Calculations with AM05 in SIESTA, one candidate at a time, are used to find which of 14 films with (11-20) faces has an ionisation energy of 5.25 eV, allowing 0.05 eV. The structures themselves were not optimized in this step but had already been relaxed with PBEsol. The table below gathers the band gap of each candidate, taken from earlier calculations.

```
candidate           crystal structure    film  band gap (eV)
SrZn2Sb2(11-20)                 P-3m1   9.0 Å           0.92
Li2TaNbO6(11-20)                  R-3   5.2 Å           3.29
Si3Ge2C(11-20)                   P3m1   3.6 Å           0.53
ScZn2Te3H(11-20)                P-6m2   9.7 Å           0.58
GeSn4Te4Se(11-20)                 R3m   4.3 Å           0.77
Ge2SnSe3(11-20)                  P3m1   6.0 Å           0.52
GaCuTeS(11-20)                    R3m   7.9 Å           0.80
AlAs(11-20)                  wurtzite  10.0 Å           1.57
AlInP2(11-20)                     R3m   8.0 Å           1.40
GaIn2Sb3(11-20)                  P3m1   4.5 Å           1.18
AlGa2In2As5(11-20)                R3m   8.3 Å           1.15
In2AsN(11-20)                    P3m1   5.8 Å           0.44
Zn5Te2Se2S(11-20)                 R3m   6.1 Å           2.06
K5Br2Cl3(11-20)                  R-3m   4.5 Å           5.04
```

For films with (11-20) faces, previous calculations show that those with a larger band gap usually also have a higher ionisation energy, and the search makes use of this trend. First in line is GeSn4Te4Se(11-20), with a calculated ionisation energy of 4.45 eV. Being too low, the result points towards a larger band gap, so Zn5Te2Se2S(11-20) is tried next. Its band gap is 2.06 eV, and it yields 5.37 eV. Drawing a straight line through the two latest results suggests a band gap of roughly 1.89 eV. The nearest remaining candidate is AlAs(11-20), at 1.57 eV, which yields 5.28 eV. That is within the tolerance, so this crystal is the one the search was looking for, found after three runs.